Which of 13 crystals of two elements has a mean nearest-neighbour distance of 1.9653 Å, within 0.0300 Å? Candidates are calculated one by one, using LAK in VASP 6.6.1.

The following table gives the known mean atomic mass for every candidate.

```
candidate          mean atomic mass (u)
Mg2Pb (CdI2 type)                  85.3
WMo (CsCl type)                   139.9
Si7Ge (Pm)                         33.7
SbO2 (rutile)                      51.3
NbAl (WC type)                     59.9
Rh3Si2 (P-3m1)                     73.0
HfO2 (P4_2/nmc)                    70.2
CaCl2 (Pnnm)                       37.0
PdSb (NiAs type)                  114.1
Al3Pt2 (P-3m1)                     94.2
MgO (P4_2/mnm)                     20.2
TaW3 (Fm-3m)                      183.1
NiGe (Pnma)                        65.7
```

Past results for crystals of two elements suggest that a higher mean atomic mass mostly means a larger mean nearest-neighbour distance, and this is used to guide the search. WMo was calculated first and gives 2.7724 Å. The value exceeds the target. We therefore moved to CaCl2, whose mean atomic mass is lower at 37.0 u, and obtained 2.7344 Å. Being too high, this points towards a lower mean atomic mass. The candidate MgO, with a mean atomic mass of 20.2 u, gives 1.9524 Å. The result lies within tolerance of the target of 1.9653 Å, so the search closes with this crystal.